## Finding a target maximum zone-centre phonon frequency without LO shift among crystals that contain phosphorus

Among 11 crystals that contain phosphorus, which one comes to a maximum zone-centre phonon frequency without LO shift of 711.6 cm⁻¹, within 20.0 cm⁻¹? To find out, PBEsol calculations are run in the unnamed plane-wave code, one crystal at a time. The bulk modulus of each candidate is known from earlier calculations:

```
candidate    structure  bulk modulus (GPa)
Sn3P2N2         P2_1/m               55.98
Al5InP6           P31m               83.39
InBP2              R3m               86.42
AlIn3Sb3P          R3m               49.43
AlGa5As2P4          Cm               79.87
ZnPbP2           I-42d               64.41
AlGa2In3P6        P31m               74.00
In3As2P           Pmm2               58.75
Al2In4Sb3P3         Cm               56.62
AlGa4P2N3          R3m              125.32
Cd2PCl             R3m               32.98
```

Among crystals that contain phosphorus, a higher bulk modulus has mostly gone with a higher maximum zone-centre phonon frequency without LO shift in earlier results. The search uses this to pick candidates.

The search begins with In3As2P, whose maximum zone-centre phonon frequency without LO shift is 315.1 cm⁻¹.

The value falls short, so the next choice is InBP2, with a higher bulk modulus of 86.42 GPa. It comes out at 719.5 cm⁻¹.

So this crystal meets the target 711.6 cm⁻¹, and no further candidates need to be checked.